Here the task is to find, among 8 crystals of space group I-4m2, a crystal whose effective electron mass is 0.080 mₑ, with a tolerance of 0.005 mₑ. Each candidate is calculated separately with PBEsol, running the unnamed code.

For each candidate the band gap is already available from earlier calculations. I list them here.

| candidate | band gap (eV) |
|---|---|
| Al2CuAsTe2 | 0.8 |
| Al2GaSb2P | 0.3 |
| MgZn2Hg2Te5 | 0.3 |
| MgZn4O5 | 1.0 |
| ZrHfGe2O8 | 4.2 |
| Al2CuAsSe2 | 0.7 |
| Mg2Zn2CdS5 | 2.0 |
| ZnCd4TeS4 | 0.4 |

Within crystals of space group I-4m2, earlier results point to a trend: the band gap and the effective electron mass mostly increase together. I choose the next candidate with this in mind. To begin, I calculate Mg2Zn2CdS5 and obtain an effective electron mass of 0.200 mₑ. Since the value lies above the target, I choose a crystal with a smaller band gap. This is Al2CuAsTe2 (0.8 eV), which gives 0.149 mₑ. That is too high, so I turn to a crystal with a smaller band gap: Al2GaSb2P, at 0.3 eV. It gives 0.080 mₑ. The result lies within the tolerance of the target, which makes this the crystal I wanted.